## Finding the strain along [0001] under uniaxial stress that gives SiGe3 (P-6m2) a chosen transverse strain

The question is which strain along [0001] under uniaxial stress brings the transverse strain of SiGe3 (P-6m2) to −0.127 %, within 0.030 %. Calculations with PBEsol in GPAW answer it. The set of possible settings is limited to -2, -1, +1 and +2 %.

First setting: −1 %. Result: 0.195 %. So far the result is too high. Since a crystal that is stretched in one direction usually shrinks across it, the next setting is +2 %. It gave −0.267 %. The linear estimate from the last two runs is about +1.1 %. The closest setting on offer is +1 %. The result is −0.142 %. This is within the tolerance. The search ends.